I had 9 crystals that contain lanthanum and wanted one with a formation energy of -3.0638 eV/atom, give or take 0.1000 eV/atom. Using PBE in VASP 6.6.1, I calculated the formation energy for one candidate after another. Earlier calculations already give the mean nearest-neighbour distance of each candidate, and I have collected them in the table below.

```
candidate            mean nearest-neighbour distance (Å)
BaLaZn2Ge2 (P-6m2)                                2.8138
Li3La (Fm-3m)                                     3.2342
La2Tl2Sb2O (Imm2)                                 2.7352
La2YScO6 (Pm)                                     2.1580
KLaCr2O6 (P4/mmm)                                 2.0615
La2ZnAu (P4/mmm)                                  3.2684
La4Al3FeO12 (Im-3m)                               2.0587
LaSnPb2 (P4/mmm)                                  3.4803
La2GaCu (P4/mmm)                                  3.2096
```

Among crystals that contain lanthanum, earlier results suggest that a larger mean nearest-neighbour distance mostly goes with a higher formation energy. That gave me a way to choose.

The search opens with La2ZnAu, whose formation energy turns out to be -0.5577 eV/atom. That is too high, so next comes a crystal with a smaller mean nearest-neighbour distance: KLaCr2O6, with 2.0615 Å. It gives -2.3061 eV/atom. The result is above the target, so I picked La4Al3FeO12, whose mean nearest-neighbour distance is smaller at 2.0587 Å. It gives -3.0481 eV/atom. La4Al3FeO12 meets the target with -3.0481 eV/atom, after three runs.